Which of 9 crystals of space group P6_222 that contain oxygen had a lattice parameter c of 6.3954 Å, within 0.0500 Å? To find out, we calculated the lattice parameter c of one candidate at a time, using MACE-MPA-0 in MACE 0.3.16. We already had the mean atomic mass of all candidates, as shown in the table below.

| candidate | mean atomic mass (u) |
|---|---|
| SnO2 | 50.2 |
| LuPO4 | 45.0 |
| CO2 | 14.7 |
| GeO2 | 34.9 |
| CaSeO4 | 30.5 |
| TiO2 | 26.6 |
| SiO2 | 20.0 |
| CaSO4 | 22.7 |
| CaTeO4 | 38.6 |

Our choice was guided by earlier results for crystals of space group P6_222 that contain oxygen. In those, a higher mean atomic mass had mostly come with a larger lattice parameter c. The first candidate was CaTeO4, and its lattice parameter c came out as 7.1602 Å. The last value was too high, so we looked for a lower mean atomic mass. With 26.6 u, TiO2 fit, and it gave 6.3522 Å. Since this matched the target of 6.3954 Å closely enough, we had found the crystal we wanted.